Among 12 crystals of space group R3m that contain oxygen, which one has a density of 3.03 g/cm³, to within 0.07 g/cm³? Each candidate is calculated in turn with PBE, using VASP. Each candidate is listed below together with its mean atomic mass, which is known in advance.

| candidate | mean atomic mass (u) |
|---|---|
| LiAlO2 | 16 |
| Fe3PO7 | 28 |
| ZnSnO2 | 54 |
| MgCoO2 | 29 |
| Ca2TiSnO6 | 34 |
| MgScGaO4 | 29 |
| Mg2Cd3O5 | 47 |
| Zn3Cu2O5 | 40 |
| SrTiO3 | 37 |
| MgZn3GeO6 | 35 |
| AlCuO2 | 31 |
| GaCuO2 | 41 |

In earlier results for crystals of space group R3m that contain oxygen, crystals with a higher mean atomic mass have usually had a higher density. The search makes use of this trend.

1. Our first candidate, ZnSnO2, gives 5.52 g/cm³.
2. Since the value is too high, we try Fe3PO7, whose mean atomic mass is lower at 28 u. The result is 3.85 g/cm³.
3. The value lies above the target, and the next choice is therefore LiAlO2, with a lower mean atomic mass of 16 u. Its result is 3.03 g/cm³.

The target of 3.03 g/cm³ is met within the tolerance, so this is the crystal we wanted.